Which pressure brings the minimum direct gap of CsSrBr3 (P1) to 6.605 eV, within 0.009 eV? Calculations with G0W0@PBE in ABINIT can answer this. The geometries used here come from an earlier relaxation with PBE. Runs are possible at 0, 1, 2 and 4 GPa and at no other settings.

At 0 GPa, the calculation gives 6.484 eV.

Since the starting point was an extreme setting and the result was too low, the search can only move in one direction. The next candidate is 2 GPa, and it yields 6.600 eV.

This lies within the tolerance, so the search ends here.